In4Se3S (Pm-3m), density. Want 5.958 g/cm³, within 0.004 g/cm³. Will scan share of In replaced by Zn. PET-OMat-S calculations in UPET 0.3.1. The available settings are 0, 25, 50, 75 and 100 %. Nothing in between can be run.

Initial setting 100 %. Got 5.849 g/cm³. The value from the first run was too low. That run was already at an end of the available settings. So the search moves to the one side left. Next is 75 %, with 5.931 g/cm³.

Right direction, not far enough. Next: 50 %. It gives 5.958 g/cm³. Close enough to 5.958 g/cm³. Search done after three runs.